## Finding the right biaxial strain in the (110) plane for a chosen density in Cu2ZnSnS4 (I-4)

The question here is which biaxial strain in the (110) plane brings the density of Cu2ZnSnS4 (I-4) to 4.602 g/cm³, within 0.007 g/cm³. We answer it with r2SCAN calculations in VASP. Runs are possible at 0, +0.8, +1.6 and +2.4 %, and at no other settings.

The first run, at +2.4 %, gives 4.470 g/cm³. The value so far is too low. Since stretching a crystal usually lowers its density, the next setting to try is +0.8 %, which gives 4.559 g/cm³. Drawing a straight line through the last two results puts the target near +0.03 %. We take 0 %, the closest setting on offer, and get 4.604 g/cm³. That is within the tolerance, so the search ends here after three runs.